For HfSiC2 (P6_3mc), the biaxial strain in the (0001) plane was sought at which the minimum optical phonon frequency equals 33.2 cm⁻¹, within 1.0 cm⁻¹. The answer was obtained from PBEsol calculations in the unnamed plane-wave code. The settings at which runs are possible are limited to -1.6, -0.8, 0, +0.8 and +1.6 %.

The search was started at 0 %, where 45.5 cm⁻¹ was obtained. Too high a value was obtained, and one run does not show which way to go. A second run at −0.8 % gave 39.9 cm⁻¹. A straight line through the last two results gives about −1.76 % for the target. The nearest available setting is −1.6 %, which gave 32.9 cm⁻¹. The search was finished after three runs: at −1.6 %, 32.9 cm⁻¹ was obtained, which meets the target of 33.2 cm⁻¹.

A complete list of the runs is given below, in chronological order.

```
strain (%)  min. optical phonon at Γ (cm⁻¹)
0                                      45.5
−0.8                                   39.9
−1.6                                   32.9
```